The question in this section is which of 13 bismuth-doped crystals that contain sulfur has a substitution energy of 1.20 eV, to within 0.10 eV. The substitution energy was calculated one candidate at a time with SevenNet-0+D3(BJ) in SevenNet 0.13.0.

The table below lists the distance to the site's neighbours of each candidate, taken from earlier calculations.

| candidate | crystal structure | defect | mean distance to neighbours (Å) |
|---|---|---|---|
| Cd2SeS | Pm | Bi-doped, cell of 32 atoms | 2.7805 |
| Sn2SeS3 | Pmc2_1 | Bi-doped, cell of 24 atoms | 2.9998 |
| ZrHfS4 | C2/m | Bi-doped, cell of 36 atoms | 2.7349 |
| In4TeSe2S | P3m1 | Bi-doped, cell of 32 atoms | 2.9115 |
| SiS2 | P2_1/c | Bi-doped, cell of 36 atoms | 2.6625 |
| Ga4TeSeS2 | P3m1 | Bi-doped, cell of 32 atoms | 2.7767 |
| Mg7ZnS8 | Cmmm | Bi-doped, cell of 48 atoms | 2.7394 |
| ZnS | P6_3mc | Bi-doped, cell of 32 atoms | 2.5577 |
| WMoSe2S2 | P3m1 | Bi-doped, cell of 24 atoms | 2.7360 |
| TiSn2Se3S3 | P3m1 | Bi-doped, cell of 36 atoms | 2.7668 |
| W4Se5S3 | Cm | Bi-doped, cell of 24 atoms | 2.7385 |
| WMoTe2S2 | P3m1 | Bi-doped, cell of 36 atoms | 2.7804 |
| Ga3Se2S | P3m1 | Bi-doped, cell of 36 atoms | 2.6838 |

The choice of candidates was guided by earlier results for bismuth-doped crystals that contain sulfur, in which a larger distance to the site's neighbours is mostly accompanied by a lower substitution energy.

For the first candidate, Bi-doped ZrHfS4, the substitution energy is 4.28 eV.

The value is above the target, so the next candidate has a larger distance to the site's neighbours. This is Bi-doped Sn2SeS3 (2.9998 Å), which gives 1.00 eV.

The value is below the target, so the next candidate has a smaller distance to the site's neighbours. This is Bi-doped Cd2SeS (2.7805 Å), which gives 1.75 eV.

Based on a straight line through the last two results, the distance to the site's neighbours needed is about 2.9413 Å. The closest remaining candidate is Bi-doped In4TeSe2S (2.9115 Å), giving 1.05 eV.

The closest result obtained was 1.05 eV, for Bi-doped In4TeSe2S. According to the trend in the results and the guiding rule, a distance to the site's neighbours between 2.7805 Å and 2.9115 Å would be needed, but no candidate left to try had a value in that range, and so the search was brought to an end at this point.